Finding the pressure that gives TiGeO4 (Cmmm) a chosen mean nearest-neighbour distance

At what pressure does the mean nearest-neighbour distance of TiGeO4 (Cmmm) come to 1.9001 Å, within 0.0009 Å? To answer this, we carried out rigid-ion Morse calculations with LAMMPS. Runs could be performed only at 0, 2.5, 5 and 7.5 GPa.

At 0 GPa, the first calculation yields 1.9064 Å.

At this point the value is too high. It is known that pressure usually brings the atoms closer together. Following this, we chose 5 GPa, which gives 1.8945 Å.

The linear estimate based on the last two runs is about 2.6 GPa. At 2.5 GPa, the nearest setting available, the result is 1.9003 Å.

This value is close enough to the target of 1.9001 Å, and no further runs are needed.